We searched 12 crystals of space group Pmc2_1 for one with a density of 5.4 g/cm³, within 0.2 g/cm³. Each candidate was calculated in turn with PBEsol in VASP.

The table lists the mean atomic mass of each candidate, which was already known.

```
candidate  mean atomic mass (u)
SrTiSi2                   47.91
GaAlN2                    31.18
Si3Ge                     39.22
ZnGeO2                    42.50
GaAlP2                    39.66
CrRuAs2                   75.73
CrFeAs2                   64.42
Ru2SiGe                   75.71
GePbSeS                   97.72
ZrPdGe2                   85.73
Mn2SO3                    31.66
Co4GeSn                   71.18
```

Among crystals of space group Pmc2_1, a higher mean atomic mass mostly goes with a higher density, according to earlier results. This trend guided the search.

The first candidate is Ru2SiGe. Its density is 9.0 g/cm³. The value is too high. The next candidate, Si3Ge, has a lower mean atomic mass of 39.22 u and gives 3.2 g/cm³. A straight line through the last two results points to a mean atomic mass near 53.06 u. The nearest candidate left is SrTiSi2 (47.91 u), and it gives 3.7 g/cm³. The value is too low. The next candidate, CrFeAs2, has a higher mean atomic mass of 64.42 u and gives 8.0 g/cm³. The search ended without a match. From the results so far and the search rule, the wanted crystal should have a mean atomic mass between 47.91 u and 64.42 u. None of the untried candidates lies in this range. The closest result was that of SrTiSi2, with 3.7 g/cm³.